## Finding the pressure that gives CdH6C2 (P2_1/c) a chosen volume per atom

The question is which pressure brings the volume per atom of CdH6C2 (P2_1/c) to 10.890 Å³, within 0.080 Å³. Calculations with HSE06+D3 in VASP 6.6.1 answer it. The set of possible settings is limited to 0, 0.5, 1 and 2 GPa.

At 1 GPa, the first result is 9.815 Å³. The value so far is too low. It is known that pressure lowers the volume per atom. This points to 0.5 GPa. The run there gave 10.238 Å³. A straight line through the last two results points to roughly -0.27 GPa. The next run uses 0 GPa, the nearest setting. It yields 10.849 Å³. This meets the target of 10.890 Å³ within the tolerance. The search stops after three runs.